Using PBE in VASP, we calculate the minimum direct gap of 16 crystals that contain cadmium one at a time until one reaches 2.8 eV, within 0.1 eV.

For every candidate, the mean atomic mass is known in advance and is given in the following table.

```
candidate     structure  mean atomic mass (u)
Cs2Cd2I3Cl3       P-4m2                  97.8
CdSiGe2S5            Cm                  49.6
Al2GaInCd2O8         Pm                  42.2
K4CdP2             R-3m                  47.2
CdSnO2             I4mm                  65.8
CdF2             rutile                  50.1
CdSn4Se4S          Imm2                  93.5
CdHgPCl            Pmm2                  94.9
CdHOF            P6_3mc                  37.1
MgCdSe2            P3m1                  73.7
CdPbSe2            R-3m                 119.4
Mg2Zn5CdO8          R3m                  38.5
ZnAl4CdO8         F-43m                  29.6
ZnCdSeS            Pmm2                  72.2
Ca2ZnCdO4            Pm                  40.2
NbVZnCdO7            P1                  39.4
```

The choice of candidates is guided by earlier results for crystals that contain cadmium, in which a higher mean atomic mass usually came with a smaller minimum direct gap. For CdPbSe2, the first candidate, the calculated minimum direct gap is 0.7 eV. Being below the target, this result leads us to CdF2, which has a lower mean atomic mass of 50.1 u. The calculation returns 2.9 eV. Since this result falls within the tolerance, this is the crystal that was sought, found after two runs.